The search covers 12 crystals of space group Imm2 for a net spin moment per atom of 0.64 μB ± 0.05 μB. Each candidate is calculated separately with r2SCAN in VASP. The calculations used structures previously relaxed with PBEsol.

For each candidate, the density of states near the Fermi level is available from earlier calculations. The values are as follows.

```
candidate,DOS within 0.2 eV of the Fermi level (states/eV per atom)
AlCo2Cu2,0.55
HfTiCrN3,0.30
CoNiPt,0.75
ZrRuSnPbO6,0.23
Co3Pd,0.81
FeCoPt,0.84
TiSi2SnC2,0.36
ZrVN2,0.22
CrW2CN2,0.36
FeNiPd,0.58
SrCaRu2O6,0.28
BaSrRu2O6,0.24
```

The choice is guided by earlier results for crystals of space group Imm2: where the density of states near the Fermi level is higher, the net spin moment per atom is mostly larger as well.

The first candidate is BaSrRu2O6, with a net spin moment per atom of 0.40 μB.

The result is below target. Next is TiSi2SnC2, with a higher density of states near the Fermi level of 0.36 states/eV per atom, giving 0.22 μB.

The result for TiSi2SnC2 moved away from the target, against the rule of thumb. Density of states near the Fermi level is not the only factor. To raise the value, AlCo2Cu2 (density of states near the Fermi level 0.55 states/eV per atom, so higher) is tried: 0.61 μB.

The result lies within the tolerance, so the search stops at this crystal.